For GaAlN2 (P-4m2), the biaxial strain in the (001) plane is varied until the strain normal to the plane reaches 1.043 % within 0.100 %. All runs use PBE+D3 in VASP 6.6.1. Only the settings -1, -0.5, +0.5 and +1 % are supported for runs.

The first run, at +1 %, gives −1.091 %. −0.5 % is chosen next because the value is too low and a crystal that is stretched in a plane usually gets thinner across it. The calculation returns 0.532 %. The linear estimate from the last two runs is about −0.97 %. The run at −1 %, the closest available setting, gives 1.056 %. The target of 1.043 % is met within the tolerance after three runs.